**Screening crystals that contain aluminium for shear modulus**

Which of 11 crystals that contain aluminium has a shear modulus of 47.41 GPa, within 3.00 GPa? The shear modulus is calculated with PBEsol in VASP 6.6.1, one candidate at a time.

Earlier calculations give the formation energy for every candidate, as listed below.

```
candidate          formation energy (eV/atom)
Al3Pd5 (Cmmm)                          −0.856
AlP (zinc blende)                      −0.575
Sc2AlN3 (C2/c)                         −1.754
Al2InB3N6 (P31m)                       −0.692
AlAg (R-3m)                            −0.072
Al4CN2O (I-42m)                        −1.378
Al3Sb2As (Cmcm)                        −0.071
AlIn3P4 (P3m1)                         −0.271
HfAl3 (I4/mmm)                         −0.412
NbAl6Mo (Cmmm)                         −0.346
ScAl2GaN4 (P3m1)                       −1.292
```

The choice among crystals that contain aluminium is guided by earlier results. Within crystals that contain aluminium, a higher formation energy mostly comes with a lower shear modulus.

ScAl2GaN4 comes first and gives a shear modulus of 73.84 GPa.

This is too high, so a crystal with a higher formation energy is next: Al2InB3N6, at −0.692 eV/atom. It gives 96.34 GPa.

Against expectation, Al2InB3N6 gives a value further from the target. The formation energy is not the whole story, and further candidates follow. With the value too high, the next candidate is Al3Sb2As, with a higher formation energy (−0.071 eV/atom). It yields 22.33 GPa.

A straight line through the last two points suggests a formation energy of about −0.281 eV/atom, so AlIn3P4, with −0.271 eV/atom, is next. It gives 34.06 GPa.

A linear estimate from the last two results gives a formation energy of about −0.499 eV/atom. Of the remaining candidates, AlP (−0.575 eV/atom) is closest. It yields 45.77 GPa.

The search ends with this crystal, which meets the target of 47.41 GPa after five runs.